Which of 11 crystals that contain oxygen has an effective electron mass of 0.902 mₑ, within 0.090 mₑ? This is answered by calculating the effective electron mass of one candidate at a time, with mBJ in VASP 6.6.1. Structural relaxation was done beforehand with PBE, and the values here were calculated on those structures. Earlier calculations give the band gap for every candidate, as shown in the following table.

```
candidate       structure  band gap (eV)
Na2TaNbO6            P4/m           2.95
Mg2HgO3              Immm           1.22
MnSiO4               Cmmm           1.11
BaSrTi2O6            Amm2           3.03
Bi4PIO4              C2/m           1.01
Sc3InO6                R3           5.57
LaLuMgO4             I4mm           4.32
CsRbCl2O6             R3m           7.06
HfSnO4               P2/c           4.79
HfSi2Ge2Sn3O16       Pmm2           3.06
HfSi2O6              C222           7.74
```

Within crystals that contain oxygen, previous results show a link between the two properties: a larger band gap mostly means a larger effective electron mass. The next candidate is chosen with this in mind.

The search begins with Na2TaNbO6, which gives 0.597 mₑ.

Too low, so the next choice is BaSrTi2O6, whose band gap is larger (3.03 eV). The result is 0.985 mₑ.

This crystal fits the search, and no further candidates are needed.